# A search over crystals of space group P3m1 for a given density

Which of 10 crystals of space group P3m1 has a density of 2.5 g/cm³, within 0.1 g/cm³? The density is calculated for one candidate at a time, with GFN1-xTB in tblite.

The mean atomic mass is already known for each candidate and is listed below.

| candidate | mean atomic mass (u) |
|---|---|
| Ge2Sn | 87.99 |
| Ga5InSbAs5 | 79.98 |
| Al3Ga4InAs8 | 67.13 |
| SiSn | 73.40 |
| AlB3AsP3 | 28.41 |
| ScB5N6 | 15.25 |
| AlGa5As6 | 68.76 |
| Si5Ge7 | 54.07 |
| TaMo3Se2S6 | 68.26 |
| Ge2C | 52.42 |

Earlier results for crystals of space group P3m1 show that those with a higher mean atomic mass mostly have a higher density. This guides the choice of the next candidate.

For TaMo3Se2S6, taken first, the result is 6.3 g/cm³. This is too high, so a crystal with a lower mean atomic mass is chosen next: ScB5N6, with a mean atomic mass of 15.25 u. It gives 2.5 g/cm³. Since this is within the tolerance, this crystal is the one that was looked for.